The aim was to find which of 13 crystals of three elements had a formation energy of −0.418 eV/atom, within 0.060 eV/atom. The formation energy was calculated with MACE-MPA-0 in MACE 0.3.16, one candidate at a time.

Earlier calculations had already given the mean nearest-neighbour distance of every candidate. These values were as follows.

```
candidate  structure  mean nearest-neighbour distance (Å)
Zn7HgS8         P3m1                                2.372
NaBiS2        P4/mmm                                2.783
Zn4SnO5          R3m                                2.033
Y4BiSb3        Pm-3m                                3.126
BeCd4Se5         I-4                                2.472
LiBeAs        P4/nmm                                2.443
Ba3Sr2Bi3      P-4m2                                3.613
Nb4CoSi       P4/mcc                                2.584
Sc4Al3N7         R3m                                2.153
Ga2CdO4          R3m                                1.971
InCuSn2       P4/mmm                                3.193
GaIn2Sb3        Imm2                                2.746
CdSnO3          C2/m                                2.075
```

For crystals of three elements, earlier results showed that the formation energy was mostly higher where the mean nearest-neighbour distance was larger. The search made use of this. First, BeCd4Se5 was calculated, giving −0.645 eV/atom. The value lay below the target. Nb4CoSi, with a larger mean nearest-neighbour distance of 2.584 Å, was calculated next and gave −0.378 eV/atom. This was the crystal that had been looked for, and the search ended.